### Target lattice parameter a of MgTe (wurtzite): scan over share of Mg replaced by Zn

The question was at which share of Mg replaced by Zn the lattice parameter a of MgTe (wurtzite) would come to 4.4170 Å, with a tolerance of 0.0100 Å. Calculations with PBE in the unnamed code were used to answer it. Runs were limited to 0, 25, 62.5, 75 and 100 %, and the answer was sought among these settings only.

We started at 62.5 %, which gave 4.4580 Å.

Because the value was too high and one run could not tell the direction, the next run was placed at 75 %. It gave 4.4225 Å. This was close enough to the target, and we stopped the search at that point.